Which biaxial strain in the (010) plane brings the mean nearest-neighbour distance of Ni3Ag2Sn2 (Cm) to a set value?

At which biaxial strain in the (010) plane does the mean nearest-neighbour distance of Ni3Ag2Sn2 (Cm) reach 2.5090 Å, within 0.0020 Å? You answer this with MACE-MPA-0 calculations in MACE. For this task, you pick your runs from -4.5, -3, -1.5 and 0 % and from nothing else.

You start at 0 % and obtain 2.5548 Å. So far the result is too high. We know that stretching a crystal usually moves its atoms apart. This tells us which side to search, and the next run uses -3 %, which gives 2.5339 Å.

That step helps but falls short, so you go on to -4.5 %, which yields 2.5088 Å. The value is within the tolerance, and the search ends after three runs. Exactly 2.5090 Å corresponds to about -4.49 %, interpolated between the runs.

All runs from the steps above appear in the next table, in the order in which they were made.

| strain (%) | mean nearest-neighbour distance (Å) |
|---|---|
| 0 | 2.5548 |
| -3 | 2.5339 |
| -4.5 | 2.5088 |